On the strain along [001] under uniaxial stress at which ZnSnO3 (C2/m) attains a set uniaxial stress

Target: a uniaxial stress of -1.39 GPa for ZnSnO3 (C2/m), within 0.30 GPa, reached by adjusting the strain along [001] under uniaxial stress. Each run is an LDA calculation in VASP. Only the settings -3, -1.5, +1.5 and +3 % can be used for runs.

The search begins at +1.5 %, which gives 1.65 GPa.

So far the result is too high. It is known that more stretching needs more tensile stress. The next setting was therefore -1.5 %, which gave -1.52 GPa.

The target of -1.39 GPa is met within the tolerance. The search is complete after two runs.